## Selecting crystals of space group R3c by Young's modulus

Among 15 crystals of space group R3c, the target is a Young's modulus of 299.33 GPa to within 3.00 GPa. Calculations use SevenNet-0 in SevenNet and treat one candidate at a time.

For each candidate, the volume per atom is known from earlier calculations:

| candidate | volume per atom (Å³) |
|---|---|
| ZnSnO3 | 11.7 |
| HfZnO3 | 11.8 |
| ZrFeO3 | 12.3 |
| YCrO3 | 11.6 |
| ZnSiO3 | 8.7 |
| TiAlO3 | 9.8 |
| VIrO3 | 10.8 |
| GaInO3 | 11.5 |
| ZrCoO3 | 12.0 |
| Ag3AsO3 | 14.5 |
| YGaO3 | 11.7 |
| TiInO3 | 11.9 |
| ZrMnO3 | 12.7 |
| ZrZnO3 | 12.1 |
| CrFeO3 | 10.4 |

The search draws on a trend seen earlier for crystals of space group R3c: a larger volume per atom mostly comes with a lower Young's modulus. First, ZrCoO3 is calculated. Its Young's modulus is 134.60 GPa. Since the value is below the target, the next candidate has a smaller volume per atom: ZnSiO3 at 8.7 Å³, giving 299.17 GPa. This is the crystal the search was looking for.